At which strain along [010] under uniaxial stress does the minimum direct gap of YSc2Al2InN6 (C2) come to 1.967 eV, within 0.005 eV? We settle this by calculations with PBE in VASP 6.6.1. Calculations are available only at the following settings: -1.6, -0.8, 0, +0.8 and +1.6 %.

At 0 %, the first run gives 1.992 eV. The value is too high, and the direction to move is not yet known, so a second run follows at +1.6 %. It yields 1.937 eV. Drawing a straight line through the two most recent results, the target lies at roughly +0.73 %. At the nearest setting, +0.8 %, the result is 1.965 eV. That is close enough to the target of 1.967 eV, and the search stops.